### Adjusting the strain along [010] under uniaxial stress to set the volume per atom of Ga2S3 (Cc)

The search concerned Ga2S3 (Cc): at which strain along [010] under uniaxial stress would its volume per atom be 22.771 Å³, within 0.010 Å³? It was carried out with PET-OMat-S in UPET. Calculations could be performed at -1.5, -1, -0.5 and 0 %, and at these settings alone.

The search began at −0.5 %, where the value came out at 22.838 Å³. The current result was too high. As stretching a crystal usually gives it more volume, the setting was moved to −1 %, where the value came out at 22.773 Å³. It fell within the tolerance, so the search stopped at this point.